## Screening crystals that contain germanium for a target electronic permittivity

The task is to find which of 11 crystals that contain germanium has an electronic permittivity of 5.38, within 0.10. The electronic permittivity is calculated for one candidate at a time with PBEsol in the unnamed plane-wave code.

Values of the band gap, known from earlier calculations, are available for every candidate:

| candidate | band gap (eV) |
|---|---|
| Ti3GeN4O2 (P1) | 2.25 |
| Ge2SeS3 (C2) | 1.97 |
| Mg2SiGeN4 (I-4) | 3.37 |
| TiSi2GeO8 (C2) | 4.47 |
| GeO2 (P2_1/c) | 3.08 |
| SiGeSnN4 (Pm) | 1.69 |
| ZrGeO4 (I4_1/amd) | 4.27 |
| Cs4ZrGeCl12 (R-3m) | 2.56 |
| SiGeO4 (P2) | 4.21 |
| ZrGeO4 (I4_1/a) | 3.91 |
| Mg2SiGeO6 (C2/m) | 3.62 |

Earlier results for crystals that contain germanium show that those with a larger band gap mostly have a lower electronic permittivity. The search uses this to choose the next candidate.

Calculation of Mg2SiGeN4 comes first and gives 4.82. With the value too low, GeO2 follows, with a smaller band gap of 3.08 eV. It yields 3.12. Against expectation, GeO2 moves the result away from the target. Since band gap does not account for everything, the search proceeds. Since the value is below the target, a crystal with a smaller band gap is chosen next. This is SiGeSnN4, at 1.69 eV, and it gives 5.42. That is within the tolerance, which ends the search with this crystal.